The density of 10 crystals that contain indium is calculated one by one with mBEEF (VASP 6.6.1) until one reaches 8.667 g/cm³ within 0.200 g/cm³.

Listed below: candidates and mean atomic mass (known beforehand).

```
candidate           mean atomic mass (u)
InAgO2 (R-3m)                      63.67
Al2In4Sb5P (P3m1)                  96.08
InCu3 (Cu3Au type)                 76.36
InPd3 (Cu3Au type)                108.52
LaYIn2O6 (P4/mmm)                  55.35
LuScIn2N4 (P2/m)                   63.20
InBN2 (P-4m2)                      38.41
InPF6 (R-3)                        32.47
InAg7 (Fm-3m)                     108.74
InAgSe2 (R-3m)                     95.16
```

Previous results for crystals that contain indium: higher mean atomic mass, mostly higher density. Used to order the candidates. Run 1, LaYIn2O6: density 6.581 g/cm³. To bring the result up, InCu3 is calculated next, with a higher mean atomic mass of 76.36 u. It gives 9.363 g/cm³. Estimate by straight line: mean atomic mass ≈ 71.10 u. Next InAgO2 (63.67 u): 7.045 g/cm³. Result of the search: none. The target was 8.667 g/cm³, and the results together with the guiding rule narrowed the mean atomic mass of the wanted crystal to the range 63.67 u to 76.36 u. The untried candidates all lie outside it. Of the three runs made, the one for InCu3 came nearest, with 9.363 g/cm³.